The biaxial strain in the (11-20) plane at which the strain normal to the plane of CdSe (wurtzite) reaches 1.1 %, within 0.2 %, was sought by calculations at the PBE+D3(BJ) level with CP2K 2026.2. For this search, computations are limited to the settings -1.6, -0.8, +0.8 and +1.6 %.

Initially, +0.8 % was used, and −0.9 % was obtained. So far the result is too low. It is known that a crystal that is stretched in a plane usually gets thinner across it. Accordingly, −1.6 % is chosen as the next setting, and 2.0 % is obtained. According to a straight line through the last two runs, the target lies at about −0.86 %. The closest setting available, −0.8 %, gave 1.0 %. This lies within the tolerance, and the search is ended.